# Mean nearest-neighbour distance of MnSb (NiAs type) as a function of biaxial strain in the (0001) plane

The question is what biaxial strain in the (0001) plane brings the mean nearest-neighbour distance of MnSb (NiAs type) to 2.71 Å, give or take 0.01 Å. It is settled by SevenNet-0 calculations in SevenNet 0.13.0. Runs are possible only at -2, -1, 0, +1 and +2 %.

A first run is made at 0 %. It gives 2.74 Å. The value so far is too high. Since stretching a crystal usually moves its atoms apart, the next setting is −1 %, on the side this points to. It gives 2.73 Å. The last two runs, joined by a straight line, point to about −3.0 %. The run is made at −2 %, the nearest setting, and gives 2.71 Å. This lies close enough to the target of 2.71 Å, and the search stops after three runs.